Calculations with MACE-MPA-0+D3(BJ) in MACE 0.3.16 were used to determine the pressure at which MgSn3O4 (P4mm) attains a volume per atom of 15.26 Å³, within 0.10 Å³. Within this study, runs can be made at 0, 2, 4, 6 and 8 GPa and at no other setting.

The first run, at 0 GPa, gives 17.68 Å³.

At this stage the result was too high. It is known that pressure lowers the volume per atom, so 2 GPa was chosen next, giving 16.36 Å³.

Linear estimation from the last two results places the target near 3.7 GPa, so we ran 4 GPa, which yields 15.72 Å³.

From a straight line through the two most recent points, the target lies at roughly 5.4 GPa. At 6 GPa, the closest setting available, we obtain 15.20 Å³.

This lies within the tolerance, and the search for 15.26 Å³ ended after four runs.